# GaCo4Ge3 (R3): locating a target in-plane stress as a function of biaxial strain in the (11-20) plane

The biaxial strain in the (11-20) plane at which the in-plane stress of GaCo4Ge3 (R3) reaches 3.1 GPa, within 0.6 GPa, is determined from PBEsol calculations performed with GPAW 26.7.0. Only the settings -2, -1, +1 and +2 % were accessible to the calculations.

At +2 %, a value of 5.8 GPa is obtained. The current value was too high. Given that more stretching needs more tensile stress, a run at +1 % was carried out, and 3.0 GPa was found. The search is concluded at +1 %, where 3.0 GPa meets the target. Two runs were performed in total.